The task is to pick, from 13 crystals that contain germanium, a crystal with a maximum zone-centre phonon frequency without LO shift of 463.30 cm⁻¹ within 10.00 cm⁻¹. We calculate the maximum zone-centre phonon frequency without LO shift with GFN1-xTB in tblite, one candidate at a time.

We begin from the volume per atom of each candidate, known from earlier calculations and shown in the table below.

| candidate | structure | volume per atom (Å³) |
|---|---|---|
| SiGe5 | P3m1 | 23.939 |
| Si5Ge4SnC2 | Cm | 18.959 |
| Ge4Sn | I-4m2 | 25.806 |
| Ge7Sn3 | R3m | 26.725 |
| Si8GeC | Imm2 | 19.571 |
| Si4Ge5Sn | Imm2 | 23.901 |
| Ge3Sn4Pb | Pm | 30.409 |
| Si2Ge7Sn | R3m | 24.555 |
| Si4GeSn | P3m1 | 23.863 |
| Si3Ge3Sn2 | Pm | 25.080 |
| Si4Ge5Sn | R3m | 24.003 |
| Si3Ge7 | Cm | 23.556 |
| Si7Ge | Cmm2 | 23.389 |

In earlier results for crystals that contain germanium, the volume per atom and the maximum zone-centre phonon frequency without LO shift mostly move in opposite directions, those with a larger volume per atom having a lower maximum zone-centre phonon frequency without LO shift. We follow this trend in choosing.

The first candidate is Ge3Sn4Pb, and its maximum zone-centre phonon frequency without LO shift comes out as 256.86 cm⁻¹.

This is too low, so we turn to a crystal with a smaller volume per atom: Si3Ge3Sn2, with 25.080 Å³. It gives 406.62 cm⁻¹.

Joining the two most recent results by a straight line, the target should lie at a volume per atom of roughly 23.063 Å³. We therefore try Si7Ge (23.389 Å³) and obtain 461.18 cm⁻¹.

It matches the target of 463.30 cm⁻¹, and the search stops with this crystal.